Ionisation energy of GeSn (zinc blende) as a function of thickness of a hydrogen-capped film with (110) faces

This section finds the thickness of a hydrogen-capped film with (110) faces giving GeSn (zinc blende) an ionisation energy of 4.452 eV, within 0.020 eV, using PBEsol calculations in VASP 6.6.1. The permitted settings are 4.3, 6.5, 8.6 and 10.8 Å. No other values can be requested.

The first run, at 10.8 Å, gives 4.399 eV.

The search started at an end of the setting range. That run gave a value below the target, so the remaining candidates all lie on one side of it. 8.6 Å is next and gives 4.464 eV.

This is within the tolerance, and the search ends.